At which strain along [001] under uniaxial stress does YZn (CsCl type) have a uniaxial stress of 0.8 GPa, within 0.1 GPa? The calculations below, done with PBEsol in VASP, answer this. Settings other than -3, -1.5, +1.5 and +3 % cannot be run.

Run one, at -3 %: -1.5 GPa. The value so far is too low. Since more stretching needs more tensile stress, the next run was +1.5 %, which gave 0.7 GPa. This meets the target of 0.8 GPa within the tolerance, and the search stops after two runs.